The question was which of these 10 films that contain phosphorus has a work function of 4.97 eV, give or take 0.05 eV. I ran the candidates one by one with PBE in Quantum ESPRESSO.

Below is what earlier calculations give for the mean nearest-neighbour distance of each candidate.

| candidate | crystal structure | film | mean nearest-neighbour distance (Å) |
|---|---|---|---|
| Cs2ZrAsP(100) | Immm | 10.4 Å | 2.920 |
| Nb2AsP(010) | Pc | 9.6 Å | 2.519 |
| MoP2(010) | Cmc2_1 | 22.5 Å | 2.280 |
| YPb2BiP2S2(110) | – | 12 Å, Bi at the surface | 2.788 |
| LuScP2(110) | P4/mmm | 8.2 Å | 2.663 |
| BeGeAsP(11-20) | R3m | 5.7 Å | 2.231 |
| TiNbP2(100) | Imm2 | 5.0 Å | 2.411 |
| Mn3SbP2(001) | – | 9 Å, Sb at the surface | 2.348 |
| TaVP2(010) | Imm2 | 6.6 Å | 2.403 |
| MnP(001) | – | 9 Å, P at the surface | 2.275 |

Among films that contain phosphorus, a larger mean nearest-neighbour distance mostly goes with a smaller work function. That guides the choice here.

I started with LuScP2(110), which gave 3.99 eV.

That is too low, so I picked a crystal with a smaller mean nearest-neighbour distance: Mn3SbP2(001), at 2.348 Å. It gave 4.76 eV.

A straight line through the last two results puts the target at a mean nearest-neighbour distance of about 2.262 Å. Of those left, MnP(001) comes nearest, at 2.275 Å. It gave 4.94 eV.

That matches 4.97 eV within the tolerance. This is the one. It took three runs.